Finding the biaxial strain in the (001) plane that gives WMoSe2S2 (Pm) a chosen band gap

My aim was to find the biaxial strain in the (001) plane for which the band gap of WMoSe2S2 (Pm) comes to 0.763 eV with an accuracy of 0.020 eV. I did this with PBE+D3(BJ) in VASP 6.6.1. Runs were possible only at -1.5, 0, +1.5 and +3 %, so I had to choose from these values.

The first calculation was at +3 %, and the result was 0.444 eV. The starting setting was already at the limit of the range, and the value was too low, so only one direction was left to search. The run with +1.5 % gave 0.689 eV. Since the change was in the right direction but too small, I continued to 0 % and got 0.755 eV. The result is within the tolerance, which ended the search after three runs.